# Volume per atom of InPTe2S2 (C2) as a function of biaxial strain in the (001) plane

We look for the biaxial strain in the (001) plane at which InPTe2S2 (C2) has a volume per atom of 28.961 Å³. A deviation of up to 0.050 Å³ is accepted. Each run is a PBE+D3(BJ) calculation with VASP 6.6.1. Only the settings -3, -2, -1 and 0 % are available for runs.

The first run, at -2 %, gives 28.636 Å³.
The search stands at a value that is too low. It is known that stretching a crystal usually gives it more volume. Following that, the next setting is -1 %. It gives 28.983 Å³.
That is close enough to 28.961 Å³. We stop after two runs.
If exactly 28.961 Å³ is needed, interpolation points to about -1.06 %.